**Targeting a given shear modulus within crystals that contain zinc**

To find a crystal with a shear modulus of 109.6 GPa within 2.0 GPa among 9 crystals that contain zinc, candidates are calculated one after another with MACE-MPA-0+D3(BJ) in MACE. Earlier calculations provide the volume per atom of all candidates, as summarized below.

```
candidate                   volume per atom (Å³)
Zn2Al2GaInO8 (Cm)                         10.881
Sc2ZnO4 (spinel)                          12.010
MgZn3CdO5 (R3m)                           12.890
CaZn3O4 (R-3m)                            10.828
MgZnCd2Se4 (Pc)                           26.637
CsZnCl3 (cubic perovskite)                24.918
Zn5Hg3O8 (Pm)                             14.067
ZnAl6SiN8 (Pm)                            10.453
Zn2TeSe (P3m1)                            25.578
```

Within crystals that contain zinc, those with a larger volume per atom have mostly shown a lower shear modulus in earlier results, and the selection follows this rule.

Calculation starts with MgZn3CdO5, whose shear modulus comes out at 34.6 GPa. The next candidate, CaZn3O4, has a smaller volume per atom of 10.828 Å³, chosen because the last result was too low. Its result is 54.7 GPa. With the result below the target, the search moves to a smaller volume per atom and takes ZnAl6SiN8 (10.453 Å³), which gives 108.9 GPa. This crystal is the one sought, which ends the search after three runs.